The biaxial strain in the (001) plane is varied until the band gap of YGaH2O4 (Pm) comes to 3.29 eV, within 0.01 eV. The runs use PBE in ABINIT. Runs can only be done at -3, -2, -1 and 0 %.

Starting at 0 %, the calculation gives 3.17 eV. The first result, from a setting at the edge of the range, falls short of the target. What is left lies on one side of that setting. The run with -2 % follows, and its result is 3.29 eV. That meets the target within the tolerance, so the search finishes with two runs.